Using ABINIT with PBE, we calculate the density of states near the Fermi level of 8 crystals that contain calcium one by one until one comes to 0.30 states/eV per atom, within 0.01 states/eV per atom. Earlier calculations give the volume per atom of each candidate:

```
candidate,structure,volume per atom (Å³)
CaTl,CsCl type,29.7
CaCd,CsCl type,28.5
CaZrBi2,R-3m,30.3
CaZrAs2,R-3m,23.2
CaZrSb2,R-3m,28.3
CaAl2In2,Imm2,24.9
CaIn,CsCl type,28.9
CaZrP2,R-3m,21.2
```

For crystals that contain calcium, earlier results link a larger volume per atom to a higher density of states near the Fermi level in most cases. Candidates are picked with this in mind.

1. Starting with CaTl, we obtain 0.52 states/eV per atom.
2. Since the value is above the target, we turn to CaAl2In2, with a smaller volume per atom of 24.9 Å³. It returns 0.30 states/eV per atom.

That meets the target of 0.30 states/eV per atom within the tolerance. The search ends here, after two runs.